Our question concerns ZrN (rock salt): which thickness of a film with (110) faces yields a work function of 3.43 eV within 0.02 eV? We proceed by running LDA calculations in VASP. Since calculations could be done at 4.8, 6.4, 8 and 9.6 Å only, the question must be answered among these values.

A first calculation at 9.6 Å yields 3.06 eV. 6.4 Å comes next, because the first run sat at an extreme of the range and fell short. It gives 3.25 eV. That was in the right direction but fell short, so the next run is at 4.8 Å, further along, which gives 3.44 eV. The result is therefore acceptable and no further runs are needed.